# Finding the biaxial strain in the (0001) plane at which Si5PbN8 (R-3m) reaches a target strain normal to the plane

For Si5PbN8 (R-3m), we look for the biaxial strain in the (0001) plane that gives a strain normal to the plane of -0.969 % within 0.100 %. Each run is a calculation with SevenNet-l3i5 in SevenNet 0.13.0. Runs are available at -1.5, -0.75, +0.75 and +1.5 % and at no other settings.

Starting at -1.5 %, the value comes out as 1.100 %. It is known that a crystal that is stretched in a plane usually gets thinner across it. With the present value too high, the search therefore continues with -0.75 %, and the result is 0.552 %. The last two runs suggest, by a linear estimate, a setting of about +1.33 %. The closest one available is +1.5 %, and it yields -0.984 %. The result falls within the tolerance, and the search stops after three runs.

For reference, the following table summarises every run in the sequence in which it was performed.

| strain (%) | normal strain (%) |
|---|---|
| -1.5 | 1.100 |
| -0.75 | 0.552 |
| 1.5 | -0.984 |